Which of 11 single layers that contain iodine has an ionisation energy of 5.97 eV, to within 0.07 eV? Each candidate is calculated in turn with LDA in GPAW 26.7.0.

The candidates and their band gap, taken from earlier calculations, are shown below.

| candidate | band gap (eV) |
|---|---|
| CuI | 2.040 |
| PbI2 | 2.372 |
| MgI2 | 3.538 |
| Mg3ICl5 | 4.950 |
| ZrHfI2N2 | 0.681 |
| ZnCd3I8 | 2.172 |
| ZnI2 | 1.872 |
| LiGaI4 | 0.638 |
| Mg4I3Br5 | 3.828 |
| ZrHfAs2I2 | 0.824 |
| ZrHfP2I2 | 0.847 |

In earlier results for single layers that contain iodine, those with a larger band gap have mostly had a higher ionisation energy. This trend, which holds for single layers that contain iodine, is used to guide the choice.

The first calculation, for ZnCd3I8, gives an ionisation energy of 6.27 eV. This is too high, so a crystal with a smaller band gap is tried next: ZnI2, whose band gap is 1.872 eV. It gives 6.10 eV. Since this lies above the target, the next candidate is ZrHfP2I2, with a smaller band gap of 0.847 eV. It gives 4.80 eV. Search closed after three runs. On the evidence gathered, the wanted band gap should lie between 0.847 eV and 1.872 eV. None of the candidates not yet calculated falls in that window. Of those calculated, ZnI2 came nearest, at 6.10 eV.